### Target mean nearest-neighbour distance of ScZnInO4 (R3m): scan over biaxial strain in the (11-20) plane

At which biaxial strain in the (11-20) plane does the mean nearest-neighbour distance of ScZnInO4 (R3m) come to 2.0435 Å, within 0.0007 Å? Runs with r2SCAN in VASP 6.6.1 were made to find out. Only the settings 0, +0.75, +1.5 and +2.25 % were available for the runs.

A first run at 0 % gave 2.0344 Å.

So far the value had been too low. It is known that stretching a crystal usually moves its atoms apart. On that basis +1.5 % was chosen next, and it gave 2.0432 Å.

This was within the tolerance, and the search ended after two runs.